## Looking through crystals of two elements for the mean nearest-neighbour distance we are after

The search runs over 15 crystals of two elements. The target mean nearest-neighbour distance is 2.26 Å, within 0.04 Å. One candidate at a time gets a PET-OMAD-S calculation in UPET.

Before any run, we have the mean atomic mass of each candidate. It is listed below.

```
candidate  structure  mean atomic mass (u)
YF3            P-3m1                  36.5
TiN        rock salt                  30.9
Ti5Nb          P-62m                  55.4
LiMg7          P-6m2                  22.1
ZrHf            R-3m                 134.9
La5Sb3      P6_3/mcm                 132.5
Ta2N           P-31m                 125.3
HfTa3          P-6m2                 180.3
B2O3          P3_121                  13.9
PdPt            R-3m                 150.8
Zr3Hf           Imm2                 113.0
RuS2            Pnnm                  55.1
YNb             R-3m                  90.9
FeP2            Pnnm                  39.3
NbAs         WC type                  83.9
```

Here is a rule of thumb for crystals of two elements. When the mean atomic mass is higher, the mean nearest-neighbour distance is mostly larger, too. Earlier results support this, and we use it to choose. First up is NbAs, which gives 2.61 Å. The result is too high, so the next mean atomic mass should be lower. RuS2 has 55.1 u. It gives 2.26 Å. That result falls inside the tolerance. The search ends here with this crystal, after two runs.